Pressure as a means to set the lattice parameter a of Mg2Cd4Te3Se3 (P3m1)

The target is a lattice parameter a of 4.38 Å ± 0.01 Å for Mg2Cd4Te3Se3 (P3m1). The required pressure is found from PBEsol runs in Quantum ESPRESSO. Calculations are available only at 0, 1.5, 3 and 6 GPa.

A first calculation at 0 GPa yields 4.43 Å.
The value is too high. Since pressure usually shortens the lattice parameters, the next setting is 1.5 GPa, which gives 4.38 Å.
This meets the target of 4.38 Å within tolerance, ending the search after two runs.